Search over biaxial strain in the (11-20) plane for the density of Al4GaInN6 (P3m1)

Al4GaInN6 (P3m1), density. Want 4.47 g/cm³, within 0.01 g/cm³. Will scan biaxial strain in the (11-20) plane. PBEsol calculations in VASP. The available settings are 0, +0.8, +1.6 and +2.4 %. Nothing in between can be run.

First run at 0 %: 4.57 g/cm³. Value too high at this point. Stretching a crystal usually lowers its density, so we try +0.8 % next. The run gives 4.52 g/cm³. A line through the last two points hits the target near +1.60 %. Closest option is +1.6 %. Got 4.47 g/cm³. This is within the tolerance of the target. The search ends.

All runs so far, in the order they were made:

| strain (%) | density (g/cm³) |
|---|---|
| 0 | 4.57 |
| 0.8 | 4.52 |
| 1.6 | 4.47 |